Calculations with PBE in GPAW are used to find the biaxial strain in the (001) plane at which the band gap of BaAg2Se2 (I4/mmm) equals 0.646 eV within 0.010 eV. The choice is limited to -2, -1, 0, +1 and +2 %, since calculations are possible at these settings and at no others.

First, 0 %: the run gives 0.586 eV. The value is too low. One run gives no direction, so the next run is at +1 %, giving 0.465 eV. Wrong direction. Going to the other side, at -2 %, the result is 0.684 eV. Since the target falls between the results at -2 % and 0 %, the next run is at -1 %, between them. It gives 0.647 eV. That result is within the tolerance, and the search stops after four runs.